Screening crystals that contain arsenic for a target band gap

Target: a band gap of 1.0 eV, within 0.1 eV, among 9 crystals that contain arsenic. Candidates are calculated sequentially with AM05 in ABINIT 10.8.3. The crystal structures were relaxed beforehand with PBEsol. The table below gives the known mean atomic mass of every candidate.

```
candidate              mean atomic mass (u)
ZnSiSbAs (I2_12_12_1)                    73
Sc2ZrAs2SeS (Pmmm)                       63
AlB2As3 (Imm2)                           46
GaAs (wurtzite)                          72
AlGaInAs3 (P3m1)                         73
Ga4SbAsP2 (Pmm2)                         67
B5As2P3 (R3m)                            30
B4AsP3 (I-42m)                           26
GaInAs2 (R3m)                            84
```

In earlier results for crystals that contain arsenic, crystals whose mean atomic mass is higher mostly have a band gap that is smaller. This trend steers the search.

The calculation for ZnSiSbAs, the first candidate, yields a band gap of 0.3 eV.

Since the value is too low, B5As2P3 is tried next because of its lower mean atomic mass of 30 u. Its result is 1.0 eV.

This is the crystal the search was looking for, so it ends here.